Longitudinal speed of sound among crystals of three elements

Which of 13 crystals of three elements has a longitudinal speed of sound of 7.922 km/s, within 0.200 km/s? The longitudinal speed of sound is calculated for one candidate at a time, with MACE-MPA-0 in MACE 0.3.16.

The mean nearest-neighbour distance of every candidate is known from earlier calculations. Here they are.

\begin{tabular}{lr}
\hline
candidate & mean nearest-neighbour distance (Å) \\
\hline
NbAlO4 (C2/m) & 1.888 \\
CoPdB (Ima2) & 2.164 \\
Al2SiO5 (Cmcm) & 1.791 \\
AlInP2 (P3m1) & 2.430 \\
ZrTi2N3 (C2/c) & 2.135 \\
BiSbO4 (Cmmm) & 2.070 \\
SnPb2Se3 (P-3m1) & 3.072 \\
Ti3NbO8 (Pmm2) & 1.891 \\
Ge4Te3S (Pm-3m) & 2.945 \\
PdPt3Si4 (Pmc2\_1) & 2.433 \\
Zr3HfO8 (R-3m) & 2.213 \\
In6As5N (P3m1) & 2.548 \\
Hf3NbO8 (Pm-3m) & 2.189 \\
\hline
\end{tabular}

Among crystals of three elements, earlier results link mean nearest-neighbour distance and longitudinal speed of sound. A larger mean nearest-neighbour distance mostly means a lower longitudinal speed of sound. We pick candidates on that basis.

The first candidate is Hf3NbO8. Its longitudinal speed of sound comes out as 6.454 km/s.

The value is too low. A smaller mean nearest-neighbour distance should help, so we try Ti3NbO8 (1.891 Å). It gives 6.883 km/s.

The result is below the target. We pick a crystal with a smaller mean nearest-neighbour distance. This is Al2SiO5, at 1.791 Å. It gives 10.348 km/s.

A straight line through the last two results puts the target at a mean nearest-neighbour distance of about 1.861 Å. Of those left, NbAlO4 comes nearest, with 1.888 Å. It gives 7.886 km/s.

This is the crystal we were looking for.